# PdSeS (P2_1/c): share of Pd replaced by Pt required for a target density

Question: at which share of Pd replaced by Pt does the density of PdSeS (P2_1/c) reach 7.887 g/cm³, within 0.090 g/cm³? Answered by calculations with PBEsol in VASP. The calculations can be done at 0, 25, 50, 75 and 100 % and at no other settings.

At 25 % the first run gives 6.424 g/cm³. With the value too low and only one run so far, the next run is at 50 %. It gives 6.907 g/cm³.

Right direction, too short a step. Run at 75 %: 7.393 g/cm³. The step was in the right direction but fell short. At 100 % the result is 7.857 g/cm³. That meets the target 7.887 g/cm³ within tolerance. Search stopped after four runs.